### The share of Ni replaced by Pt that gives FeNi3 (Cu3Au type) a chosen volume per atom

At which share of Ni replaced by Pt does the volume per atom of FeNi3 (Cu3Au type) reach 10.653 Å³? A deviation of 0.200 Å³ is allowed. The runs use PBEsol in Quantum ESPRESSO 7.5. The settings at which a calculation may be performed are restricted to 0, 33.3, 66.7, 83.3 and 100 %.

Start at 66.7 %. The result is 13.172 Å³. The value is too high. With one run, the direction is open. A second run at 83.3 % yields 13.797 Å³.

Wrong direction. The next setting is 0 %, on the opposite side. Its result is 10.599 Å³. The target is met within the tolerance. That ends the search after three runs. An interpolation between the runs gives a setting of about 1.4 % for exactly 10.653 Å³.